Finding the share of Pt replaced by Pd at which PtSi (Pnma) reaches a target lattice parameter b

To locate the share of Pt replaced by Pd at which PtSi (Pnma) attains a lattice parameter b of 3.5855 Å within 0.0080 Å, we performed PBEsol calculations in the unnamed plane-wave code at several settings. Only the settings 0, 25, 50, 75 and 100 % are admissible in the runs, which means that the search proceeds over these values alone.

We begin at 0 %, where the calculation yields 3.6073 Å. With the first run placed at the outermost setting and its result above the target, every remaining candidate lies on one side. The next step is 25 %, and it gives 3.5852 Å.

Since this falls inside the tolerance, the search ends, after two runs in total. If the runs are interpolated, the setting at which the value is exactly 3.5855 Å comes to about 24.7 %.